**Searching crystals that contain aluminium for a target Young's modulus**

This search covers 11 crystals that contain aluminium. The goal is a Young's modulus of 39.9 GPa, within 4.0 GPa. Each candidate is calculated in turn with PET-MAD-S 1.6+D3(BJ) in UPET.

The table below lists the mean nearest-neighbour distance of each candidate. These values come from earlier calculations.

| candidate | mean nearest-neighbour distance (Å) |
|---|---|
| AlGa4P5 (I-4) | 2.35 |
| AlIn2AsP2 (Cm) | 2.45 |
| Al2TeSe (R3m) | 2.55 |
| Al4GaAs5 (Imm2) | 2.45 |
| Al2B3As5 (Cm) | 2.15 |
| Al6Ga2P7N (Cm) | 2.22 |
| Al2Cu2SeS3 (C2) | 2.28 |
| Al2GaIn2P5 (R3m) | 2.39 |
| Al4Te2SeS (P3) | 2.50 |
| AlP (R-3m) | 2.30 |
| CaAlSbO (P6_3mc) | 2.14 |

For crystals that contain aluminium, earlier data link mean nearest-neighbour distance and Young's modulus in opposite directions. A larger mean nearest-neighbour distance mostly comes with a lower Young's modulus. The search follows this link.

The search starts with Al2GaIn2P5. The result is 100.7 GPa.

This lies above the target. Next is Al2TeSe, whose mean nearest-neighbour distance is larger, at 2.55 Å. Its result is 41.4 GPa.

The search is complete after two runs. This crystal meets the target.